**The mean nearest-neighbour distance of crystals that contain silicon and the selection of a candidate**

We looked for a crystal with a mean nearest-neighbour distance of 2.6610 Å, within 0.0300 Å, among 11 crystals that contain silicon. Each candidate was calculated in turn with PBE in the unnamed code.

For every candidate, the mean atomic mass had been known beforehand. The values are given below.

```
candidate       structure  mean atomic mass (u)
SiGe5                Imm2                    65
HfV3Si4              Pmm2                    55
GaInSiGeO7             P1                    36
Si2N2O             Cmc2_1                    20
CoNiSi4            P4/nmm                    38
V2CoNiSi2           P-4m2                    46
Ti3WSi8                Cm                    46
HfTi2MoSi4           Pmmm                    60
Mn2SiGe              P2_1                    53
Zr5Ta3Si8            Pmm2                    76
Mn4Al4CoNi3Si4      P-43m                    42
```

In choosing among the candidates, use was made of earlier results for crystals that contain silicon: those with a higher mean atomic mass had mostly shown a larger mean nearest-neighbour distance.

Starting with Si2N2O, the calculation gave 1.6769 Å. This was too low, so a crystal with a higher mean atomic mass was taken next: HfTi2MoSi4, whose mean atomic mass was 60 u. It gave 2.5946 Å. By a linear estimate through the last two results, the target lay at a mean atomic mass of about 63 u. Of those not yet calculated, SiGe5, at 65 u, came closest. It gave 2.4484 Å. The calculation for SiGe5 went against the rule of thumb and led away from the target. Evidently more than the mean atomic mass mattered. The search went on. Since the result was too low, the search moved to Zr5Ta3Si8, a crystal with a higher mean atomic mass of 76 u. Its value was 2.6719 Å. With this, the crystal in question had been found, and the search concluded.